**The strain along [111] under uniaxial stress needed for a given minimum direct gap of AlSb (zinc blende)**

At which strain along [111] under uniaxial stress does the minimum direct gap of AlSb (zinc blende) reach 2.436 eV, within 0.010 eV? Calculations with GLLB-SC in GPAW answer the question. The calculations start from structures that had already been relaxed with PBEsol. Calculations are available only at 0, +0.75, +1.5 and +2.25 %.

At +0.75 %, the first calculation gives 2.620 eV. Too high so far. A second run at 0 % is needed to see which way to go, and it gives 2.693 eV. A linear estimate from the two latest runs gives about +2.64 %. Running at +2.25 %, the closest available setting, yields 2.435 eV. The target is reached within the tolerance, and the search finishes here.